# Search for a target density of states near the Fermi level among crystals that contain barium

Which of 9 crystals that contain barium has a density of states near the Fermi level of 0.214 states/eV per atom, to within 0.040 states/eV per atom? The density of states near the Fermi level is obtained candidate by candidate from PBE+D3(BJ) calculations in CP2K. Values of volume per atom for the candidates, obtained in earlier calculations, are collected in the table below.

| candidate | structure | volume per atom (Å³) |
|---|---|---|
| Ba3Ge | P6_3/mcm | 56.31 |
| BaBiSe2Br | I4mm | 35.15 |
| BaAl4 | I4/mmm | 22.90 |
| Ba3B | P6_3/mcm | 47.89 |
| BaSn3 | P6_3/mmc | 31.79 |
| BaAlSi | P-6m2 | 27.04 |
| BaSi2 | P6/mmm | 24.23 |
| BaBiS2Br | I4mm | 31.97 |
| Ba3Ca2Bi3 | P-4m2 | 39.73 |

Earlier results for crystals that contain barium show that those with a larger volume per atom mostly have a higher density of states near the Fermi level. This trend guides the choice of candidates. The initial calculation, for Ba3Ge, yields 1.200 states/eV per atom. A result above the target calls for a crystal with a smaller volume per atom. The next candidate, BaSn3 (31.79 Å³), gives 0.423 states/eV per atom. Following a straight line through the two most recent results leads to a volume per atom near 25.19 Å³. The next candidate is therefore BaSi2, at 24.23 Å³, giving 0.515 states/eV per atom. For BaSi2, the value departs from the target rather than approaching it. The volume per atom thus accounts for only part of the variation, and further candidates are needed. A result above the target calls for a crystal with a smaller volume per atom. The next candidate, BaAl4 (22.90 Å³), gives 0.254 states/eV per atom. This crystal is therefore the one sought, and the search ends.